## Screening crystals of space group R3m by minimum optical phonon frequency

Which of 13 crystals of space group R3m has a minimum optical phonon frequency of 124 cm⁻¹, within 4 cm⁻¹? The minimum optical phonon frequency is calculated with PBE in the unnamed plane-wave code, one candidate at a time.

For each candidate, the bulk modulus was obtained in earlier calculations. The values are collected here.

| candidate | bulk modulus (GPa) |
|---|---|
| AlGa2In2Sb5 | 41 |
| MgSnN2 | 113 |
| Sc3AlInN5 | 198 |
| CdHgTeS | 40 |
| ZnBe3Te2S2 | 65 |
| Si2Ge2Sn | 61 |
| AlInBiAs | 43 |
| HfAlWC | 166 |
| GaInAs2 | 53 |
| InTlP2 | 52 |
| Cd2TeSe | 39 |
| Si9Ge5 | 78 |
| B4P3N | 180 |

In earlier results for crystals of space group R3m, crystals with a higher bulk modulus mostly show a higher minimum optical phonon frequency. That is the rule used here to select candidates. The first candidate is AlInBiAs, with a minimum optical phonon frequency of 38 cm⁻¹. With the value below the target, HfAlWC is chosen for its higher bulk modulus of 166 GPa. It yields 122 cm⁻¹. This crystal matches the target of 124 cm⁻¹ within the tolerance, so it is the one we were looking for.